Calculations with PBEsol in VASP 6.6.1 are used to find the strain along [001] under uniaxial stress at which Al6Cu3Pt (Pm) has a density of 6.15 g/cm³. A deviation of up to 0.01 g/cm³ is accepted. Only -2, -1, 0, +1 and +2 % are possible as settings for the runs.

At 0 %, the first value is 6.09 g/cm³. The current result is too low, and stretching a crystal usually lowers its density. The search therefore continues with -1 %, which gives 6.11 g/cm³. A straight line through the last two points crosses the target at about -3.0 %. Of the available settings, -2 % is nearest. It gives 6.14 g/cm³. That lies within the tolerance around the target of 6.15 g/cm³. The search stops here.